Which of the 15 crystals that contain lithium has a mean nearest-neighbour distance of 2.986 Å, to within 0.050 Å? The mean nearest-neighbour distance is calculated for one candidate at a time with r2SCAN in VASP.

The candidates, with their known values of mean atomic mass, are as follows.

```
candidate   structure  mean atomic mass (u)
LiNO3             R3m                 13.79
Na3LiBr4        P-43m                 49.44
LiMg2Tl       Heusler                 64.98
LiGaO2       P6_3/mmc                 27.17
LiCuCl2          R-3m                 35.35
LiInO          P4_222                 45.92
Li2GeS3        Cmc2_1                 30.45
Li3In2CoO6       C2/m                 33.78
Li2AgBi       Heusler                 82.68
LiGaC        P6_3/mmc                 29.56
Li2GeSe3         Imm2                 53.90
Li2SeO4          Cmcm                 22.41
Li2IBr         P4/mmm                 55.17
LiZn             Cmmm                 36.16
LiAg2F4        spinel                 42.67
```

Earlier results for crystals that contain lithium show that those with a higher mean atomic mass mostly have a larger mean nearest-neighbour distance, and this guides the choice of the next candidate. First, Li3In2CoO6 is calculated, giving 2.019 Å. Since the value is too low, LiMg2Tl is tried next because of its higher mean atomic mass of 64.98 u. Its result is 2.982 Å. With this result inside the tolerance, the crystal sought has been found.